At what share of Ga replaced by Al does the formation energy of GaInSe2 (single layer) reach -0.719 eV/atom, to within 0.004 eV/atom? This is answered with a series of PET-MAD-S 1.6 calculations in UPET. Only the settings 0, 33.3, 66.7 and 100 % are available for runs in this workflow.

The search begins with a run at 33.3 %. The result is -0.684 eV/atom. The result exceeds the target. To establish the direction, a further run is made at 100 %, returning -0.732 eV/atom. A linear estimate from the last two results puts the target at roughly 82 %, so the next run is at 66.7 %. It gives -0.716 eV/atom. The result is close enough to -0.719 eV/atom, and the search stops here after three runs.